Among 9 crystals that contain nitrogen, one with a band gap of 1.485 eV, within 0.100 eV, was sought. Each candidate was calculated in turn with mBJ in VASP. The crystal structures had been relaxed with PBE before these calculations.

The mean atomic mass of every candidate was already known and is listed below.

```
candidate    structure  mean atomic mass (u)
Sc4AlInN6           Cm                    34
TiSi2N4          I-42d                    23
Sc3Ga2InN6        C2/m                    39
Sc2Al2InN5        C2/m                    33
Sc7InN8           P2/m                    34
ScN           P6_3/mmc                    29
AlB2N3            Imm2                    15
Al2Ga3As3N2       Imm2                    52
Si2N2O          Cmc2_1                    20
```

Among crystals that contain nitrogen, a higher mean atomic mass mostly went with a smaller band gap in earlier results, and the search made use of this.

The search started from Si2N2O, which gave 6.636 eV.

The value exceeded the target, so the search moved to a higher mean atomic mass, taking Al2Ga3As3N2 (52 u). It gave 0.000 eV.

Since the value was too low, Sc4AlInN6 was calculated next, as its mean atomic mass of 34 u was lower. The result was 1.728 eV.

From the last two results, a straight line pointed to a mean atomic mass of about 37 u. The remaining crystal closest to this was Sc3Ga2InN6, with 39 u. Its result was 1.537 eV.

The value was within the tolerance, so this crystal was taken as the result of the search.